The aim is to identify, among 11 crystals that contain zirconium, one whose effective electron mass equals 2.3 mₑ within 0.1 mₑ. Each candidate is calculated separately in VASP using PBEsol.

Previous calculations give the following values of the band gap for the candidates.

```
candidate          band gap (eV)
ZrHfSnPbO6 (Imm2)          1.504
ZrHfSn2O8 (Pmm2)           2.892
BaCaZr2O6 (Imm2)           3.688
La4Zr2SiO12 (R-3)          4.152
Zr3HfS8 (Amm2)             0.750
ZrHfSN2 (Cm)               0.867
ZrHfN2F2 (P-4m2)           3.387
BaSrZr2O6 (P-6m2)          2.760
BaZr3Pb2O9 (Amm2)          3.185
Zr3GeO8 (Amm2)             2.642
BaSrZr2O6 (Fm-3m)          3.207
```

Previous results for crystals that contain zirconium suggest that the effective electron mass is mostly larger when the band gap is larger, and the candidates are chosen accordingly.

1. The initial calculation, for BaZr3Pb2O9, returns 0.8 mₑ.
2. With the value too low, La4Zr2SiO12 is chosen next for its larger band gap of 4.152 eV. The calculation returns 2.3 mₑ.

This lies within the tolerance around the target of 2.3 mₑ, so this crystal is the one sought. The search required two runs.